At which biaxial strain in the (001) plane does KTiCuN2 (P-4m2) reach a minimum direct gap of 1.395 eV, within 0.010 eV? This is determined by calculations with LDA in Quantum ESPRESSO. The permitted settings are -0.5, 0, +0.5 and +1 %. No other values can be requested.

At 0 %, the first calculation yields 1.323 eV.

The value is below the target, and the direction of change is not yet known. A second run at +0.5 % gives 1.260 eV.

The last two runs, joined by a straight line, give an estimate of -0.57 %. At -0.5 %, the nearest setting available, the result is 1.390 eV.

That lies within the tolerance, so no further runs are made.